### Screening crystals of four elements for a target volume per atom

Target: a volume per atom of 26.4 Å³, within 0.6 Å³. Candidates: 15 crystals of four elements. Method: PBE+D3(BJ) in GPAW 26.7.0, one candidate per run. For each candidate, the known mean atomic mass is given below.

| candidate | structure | mean atomic mass (u) |
|---|---|---|
| ZnCd2SnO4 | Pmm2 | 59.11 |
| Bi4TeSeS4 | Cm | 117.07 |
| Ge2Sn2Se7S | Cm | 80.63 |
| ZrSnN2Cl2 | C2/m | 51.47 |
| ReWMo2S8 | Pm | 68.20 |
| AlCuBi2Se5 | P3m1 | 100.37 |
| Zr2PtSnS8 | C2/m | 62.73 |
| TiPbI3Cl3 | P3 | 92.76 |
| W2MoSnS8 | P-6m2 | 69.90 |
| WSnSeS3 | P3m1 | 79.62 |
| Ga4Te2SeS | Cm | 80.64 |
| Bi3SbTe5Se | Cm | 146.57 |
| LuGaAsP | Pmm2 | 87.65 |
| CaTiCl2O2 | Pmm2 | 31.81 |
| LiYPCl | R3m | 40.57 |

This trend holds for crystals of four elements in earlier results: a higher mean atomic mass mostly means a larger volume per atom. It guides the next choice.

1. We start with TiPbI3Cl3. It gives 33.9 Å³.
2. This is too high, so a crystal with a lower mean atomic mass is next: ZrSnN2Cl2, with 51.47 u. It gives 17.4 Å³.
3. The last two results suggest, by a linear estimate, a mean atomic mass of about 73.99 u. W2MoSnS8 is closest among those left, at 69.90 u. It yields 18.4 Å³.
4. Since the value is too low, we try LuGaAsP. Its mean atomic mass of 87.65 u is higher. The result is 25.8 Å³.

The tolerance is met. The search is complete after four runs.